This memo records a search for the pressure at which CdAu3 (Cu3Au type) has a mean nearest-neighbour distance of 2.946 Å, within 0.004 Å, using PBE in VASP. Only the settings 0, 3, 6 and 12 GPa can be run.

Run 1 at 0 GPa: 2.973 Å. Value so far: too high. Known behaviour: pressure usually brings the atoms closer together. Next setting: 3 GPa, result 2.949 Å. This satisfies the tolerance, so no further runs are needed. Total: two runs.